HfNbNi2 (P4/mmm): solving for the pressure at a wanted lattice parameter c

Calculations with PBE in CP2K 2026.2 were used to find the pressure at which the lattice parameter c of HfNbNi2 (P4/mmm) is 6.3535 Å, within 0.0040 Å. There are no runs outside 0, 3, 6 and 9 GPa, so intermediate settings cannot be checked.

Starting at 0 GPa gives 6.3742 Å. The value so far is too high. Since pressure usually shortens the lattice parameters, the next setting to try is 6 GPa, which gives 6.3201 Å.

Fitting a line through the last two results puts the target near 2.3 GPa. I ran the nearest setting, 3 GPa: 6.3509 Å. That is close enough to 6.3535 Å to be within the tolerance, so no further runs are needed.